# Picking a crystal with a given band gap from crystals of space group Pm-3m that contain selenium

This search goes through 12 crystals of space group Pm-3m that contain selenium to find one with a band gap of 0.984 eV, within 0.090 eV. The band gap is calculated for one candidate at a time, using PBEsol in GPAW. For each candidate, the formation energy is already known from earlier calculations:

```
candidate  formation energy (eV/atom)
Ba4Te3Se                      −1.8111
Cd4Te3Se                      −0.2857
Sr4SeS3                       −2.1583
Sn4Se3S                       −0.4365
Zn4Te3Se                      −0.1979
Ca4SeO3                       −2.3950
GePb3Se4                      −0.4048
MgZn3Se4                      −0.6110
Ge4SeS3                       −0.2745
Ba3GeSe4                      −1.4445
Sr4Te3Se                      −1.7861
Ca4Te3Se                      −1.7123
```

In earlier results for crystals of space group Pm-3m that contain selenium, the crystals with a smaller band gap were mostly the ones with a higher formation energy, so we use the formation energy to guide the search.

First up is Zn4Te3Se, with a band gap of 0.000 eV.

That is too low. The next candidate, MgZn3Se4, has a lower formation energy (−0.6110 eV/atom) and gives 0.000 eV.

To bring the value up, we choose a crystal with a lower formation energy, namely Ba3GeSe4 (−1.4445 eV/atom). The result is 0.860 eV.

Drawing a straight line through the last two points, the target should be near a formation energy of −1.5647 eV/atom. We take Ca4Te3Se (−1.7123 eV/atom), the nearest one left, and get 1.476 eV.

We stopped here without a match. Going by the results so far and the rule we searched with, the crystal we want should have a formation energy between −1.7123 eV/atom and −1.4445 eV/atom, but none of the untried candidates falls in that range. The closest we got was Ba3GeSe4, at 0.860 eV.